### Finding the biaxial strain in the (0001) plane at which LaZrBr2 (R3m) reaches a target mean nearest-neighbour distance

The aim of this part is to find the biaxial strain in the (0001) plane at which the mean nearest-neighbour distance of LaZrBr2 (R3m) reaches 2.9140 Å, to within 0.0004 Å, using PBE+D3(BJ) calculations in VASP 6.6.1. Only the settings -1, -0.5, 0, +0.5 and +1 % were available for the runs.

At 0 %, the first calculation gives 2.9117 Å. It is known that stretching a crystal usually moves its atoms apart. As the current value was too low, this pointed towards +1 %, and that run returned 2.9158 Å. The last two runs give a straight line that meets the target at roughly +0.56 %, and the run at the closest available setting, +0.5 %, gives 2.9138 Å. As this falls within the allowed deviation from 2.9140 Å, the search stopped here, having taken three runs in total.